We have 13 crystals that contain bismuth, and we want to find one with a formation energy of -0.5395 eV/atom, within 0.1000 eV/atom. The formation energy is calculated with MACE-MPA-0 in MACE, one candidate at a time.

Here are the candidates together with their volumes per atom, taken from earlier calculations.

```
candidate,structure,volume per atom (Å³)
AlBiO3,R3c,11.617
Cd2Ag3BiO6,C2/m,16.650
CsBi2,cubic Laves,39.187
Ge2BiSbTe2Se3,Cm,30.239
NaBi,P4/mmm,29.384
InNi2Bi,Immm,18.014
LaAl2BiO6,P-3m1,13.391
Sc2BiClO4,P4/mmm,18.034
Lu2BiAs,P4/nmm,29.762
LaAl4Bi3O12,Im-3m,11.071
Bi2Te2O,P4/nmm,29.613
BaBiO3,P2_1/c,17.189
KBiO2,R-3m,18.219
```

Among crystals that contain bismuth, a larger volume per atom mostly goes together with a higher formation energy, as earlier results show. This gives us a useful hint for choosing the next candidate.

To begin, we calculate CsBi2 and obtain a formation energy of -0.2885 eV/atom.

The result is above the target. Moving to a smaller volume per atom leads to Ge2BiSbTe2Se3, whose volume per atom is 30.239 Å³. The calculation gives -0.1935 eV/atom.

Against our expectation, Ge2BiSbTe2Se3 lands further from the target. This reminds us that the volume per atom is not the whole story. We carry on with the search. Since the value exceeds the target, the next candidate should have a smaller volume per atom. The calculation for Bi2Te2O, whose volume per atom is 29.613 Å³, gives -0.5541 eV/atom.

Because this result is within the tolerance, this crystal is the one we were looking for.